The task is to find the biaxial strain in the (0001) plane at which the strain normal to the plane of SnS2 (CdI2 type) reaches -0.6 %, within 0.1 %. We answer this with LDA calculations in CP2K. The workflow can run calculations only at -1, -0.5, +0.5 and +1 %.

The search begins with a run at -1 %, which gives 1.2 %. The next run uses -0.5 %. It was chosen because the value so far is too high and because a crystal that is stretched in a plane usually gets thinner across it. The result is 0.6 %. The linear estimate from the last two runs is about +0.50 %, so the next run is at +0.5 %, the nearest available setting. It gives -0.6 %. This meets the target within the tolerance, and the search is complete after three runs.